**Finding a crystal of the required band gap among crystals of space group Cmcm**

This search goes through 10 crystals of space group Cmcm one at a time, calculating the band gap with HSE06@PBE in GPAW, until one reaches 4.63 eV within 0.20 eV. The crystal structures had been relaxed beforehand with PBEsol. The mean atomic mass of every candidate is already known and is listed below.

```
candidate  mean atomic mass (u)
NaBH4                      6.31
MgGeO3                    28.99
LiH2IO                    30.37
PbZrO3                    69.28
Na2TeO4                   33.94
Na2SeO4                   26.99
Na2SO4                    20.29
SrZnSO                    50.26
Li2SeO4                   22.41
RbBF4                     28.71
```

Among crystals of space group Cmcm, a higher mean atomic mass has mostly gone with a smaller band gap in earlier results. The search uses this as a guide.

A first run on Na2SeO4 returns a band gap of 5.34 eV. As the result is above the target, the next candidate should have a higher mean atomic mass. Na2TeO4, at 33.94 u, comes out at 4.02 eV. On a straight line through the last two results, the target would lie at a mean atomic mass of roughly 30.73 u. Among the remaining candidates LiH2IO comes closest, with 30.37 u. It gives 4.80 eV. This crystal is the one sought, and the search ends.